We search 9 films that contain oxygen for an electron affinity of 5.29 eV, within 0.10 eV. Each candidate is calculated in turn with PBE in GPAW 26.7.0. All structures had first been relaxed using PBEsol.

Earlier calculations give the band gap for each candidate. These values are listed below.

```
candidate	crystal structure	film	band gap (eV)
SnO2(10-10)	P3_121	10.6 Å	1.333
Li2GeO3(110)	Cmc2_1	9.5 Å	3.567
ZrO2(001)	–	8 Å, Zr at the surface	2.816
SiGeN2O(010)	Cc	11.3 Å	2.511
Cd2As2O7(110)	C2/m	5.5 Å	1.988
AlGaO3(0001)	R-3	17.7 Å	3.839
GaPO4(110)	C222_1	5.0 Å	4.593
Hf3TiO8(010)	Immm	10.1 Å	2.230
Sb2O3(001)	Pccn	5.4 Å	0.552
```

Earlier data on films that contain oxygen show a trend. A larger band gap mostly comes with a smaller electron affinity.

1. The search begins with Li2GeO3(110). The calculated electron affinity is 2.40 eV.
2. Too low. Next is SnO2(10-10), whose band gap is smaller at 1.333 eV. The result is 6.29 eV.
3. A linear estimate from the last two results gives a band gap of about 1.907 eV. The closest remaining candidate is Cd2As2O7(110) (1.988 eV), which gives 5.31 eV.

This is the crystal sought. The search ends after three runs.